We look for a minimum direct gap of 2.778 eV, to within 0.100 eV, among 13 crystals that contain zinc, calculating the candidates one by one with WC in Quantum ESPRESSO 7.5. The geometries were not relaxed in this step, but earlier with PBE.

The mean atomic mass needs no new calculation. The values for all candidates are these:

| candidate | structure | mean atomic mass (u) |
|---|---|---|
| Na2ZnS2 | P2_1/c | 35.1 |
| ZnHgS2 | P3m1 | 82.5 |
| MgZn3O4 | Amm2 | 35.6 |
| Sc2ZnO4 | R3m | 31.3 |
| Mg2ZnO3 | Immm | 27.0 |
| MgZnO2 | P3m1 | 30.4 |
| Ta2ZnO6 | P4_2/mnm | 58.1 |
| MgZn3Se2S2 | P3m1 | 55.3 |
| Zn3Te2Se | P6_3mc | 88.4 |
| ZnCd2Te2Se | P3m1 | 104.1 |
| MgZnO2 | Cm | 30.4 |
| Na2ZnTe2 | P2_1/c | 73.3 |
| Zn5SeS4 | R3m | 53.4 |

Among crystals that contain zinc, a higher mean atomic mass has mostly gone together with a smaller minimum direct gap in earlier results. This helps us decide which candidate to try.

For the first candidate, ZnCd2Te2Se, the calculation gives 0.263 eV.

The value is too low. Na2ZnS2 has a lower mean atomic mass, namely 35.1 u, so it comes next, giving 2.163 eV.

That is too low, so next comes a crystal with a lower mean atomic mass: Mg2ZnO3, whose mean atomic mass is 27.0 u. It gives 3.213 eV.

To bring the result down, we choose Sc2ZnO4, whose mean atomic mass is higher at 31.3 u. The calculation gives 2.824 eV.

So Sc2ZnO4 is the crystal we were looking for, with 2.824 eV, found after four runs.